Searching crystals that contain barium for a target degree of spin polarisation near the Fermi level

Among 10 crystals that contain barium, we seek one whose degree of spin polarisation near the Fermi level is 31.94 %, within 2.00 %. Calculations with SCAN in VASP check the candidates one at a time. The structures themselves were not relaxed here. That was done before, with PBEsol.

Here are the candidates with their mean atomic mass, which is already known.

| candidate | mean atomic mass (u) |
|---|---|
| BaYCrCuO5 (P4mm) | 46.86 |
| BaMn2Sb2 (I4/mmm) | 98.15 |
| Ba2RuPbO6 (P4/mmm) | 67.89 |
| BaMn2As2 (I4/mmm) | 79.41 |
| Ba2MnFeO6 (P4/mmm) | 48.14 |
| BaMn2P2 (I4/mmm) | 61.83 |
| BaMn2Bi2 (I4/mmm) | 133.03 |
| BaVO3 (cubic perovskite) | 47.25 |
| Ba2NbFeO6 (P4/mmm) | 51.94 |
| KBaFe4As4 (C2/m) | 69.95 |

A rule of thumb guides the next pick. In earlier results for crystals that contain barium, those with a higher mean atomic mass mostly have a lower degree of spin polarisation near the Fermi level.

Ba2RuPbO6 comes first. It gives 41.53 %. Too high. BaMn2As2 has a higher mean atomic mass, namely 79.41 u, so it comes next. It gives 32.44 %. This is the crystal the search was looking for.